For Cd3HgTe4 (Cm), we search for the thickness of a film with (010) faces that gives a minimum direct gap of 1.164 eV, within 0.040 eV, using PBEsol as implemented in Quantum ESPRESSO. We compute this quantity only at 4.6, 6.9, 9.2 and 11.5 Å.

The first run, at 9.2 Å, gives 1.359 eV. Being too high, this result needs a second run to indicate the direction. At 4.6 Å, we obtain 2.044 eV. This moves away from the target. Turning to the other side, we run at 11.5 Å and obtain 1.163 eV. This run satisfies the tolerance and completes the search.

The runs appear below in the sequence in which we performed them.

| thickness (Å) | minimum direct gap (eV) |
|---|---|
| 9.2 | 1.359 |
| 4.6 | 2.044 |
| 11.5 | 1.163 |